**A target density sought across crystals of three elements**

This record addresses the following question: which of 15 crystals of three elements has a density of 6.62 g/cm³, within 0.40 g/cm³? The density is calculated for one candidate at a time with r2SCAN in VASP.

The mean atomic mass of each candidate is already known and is listed below.

| candidate | structure | mean atomic mass (u) |
|---|---|---|
| Sc2GaN3 | P-6m2 | 33.61 |
| Ti6AlSn | P-3m1 | 54.11 |
| Mo5SiB2 | I4/mcm | 66.18 |
| Ta2CuRu | P4/mmm | 131.63 |
| GaAlAs2 | Cm | 61.64 |
| NaTaO3 | cubic perovskite | 50.39 |
| Mg3HgF8 | P2/m | 35.46 |
| TlSbSe2 | R-3m | 121.02 |
| CaCdPt2 | Heusler | 135.66 |
| LiMoN2 | R-3m | 32.73 |
| Fe3SO6 | R3 | 29.56 |
| Ga4AsN3 | Cm | 49.48 |
| Sc2GeS4 | Cccm | 41.54 |
| Ta5WN3 | Cm | 125.62 |
| K2SnI6 | P4/mnc | 106.48 |

For crystals of three elements, earlier results indicate that mean atomic mass and density mostly rise together. Candidates with a higher mean atomic mass are therefore expected to have a higher density.

Calculated first, Ta5WN3 has a density of 15.86 g/cm³.

The value is above the target. Next comes a crystal with a lower mean atomic mass: Fe3SO6, at 29.56 u. Its result is 4.11 g/cm³.

A linear estimate from the last two results places the target near a mean atomic mass of 50.08 u. The closest remaining candidate is NaTaO3, at 50.39 u, which yields 6.79 g/cm³.

As the result falls within the tolerance, this crystal is the one the search was for.